To determine the pressure at which Hf3TiO8 (Pmmm) attains a volume per atom of 10.186 Å³, within 0.009 Å³, a series of PET-OMAD-S calculations was carried out in UPET 0.3.1. Calculations are available only at 0, 1.5, 3 and 4.5 GPa, so the search is confined to these settings.

The search begins at 0 GPa, where the value is 10.240 Å³. Because pressure lowers the volume per atom, a result that is too high points to the side of the range where 3 GPa lies, and the run at that setting gave 10.124 Å³. A straight line through the last two results reaches the target at about 1.4 GPa. The nearest available setting is 1.5 GPa, which gives 10.182 Å³. That result falls within the tolerance, which brought the search to an end.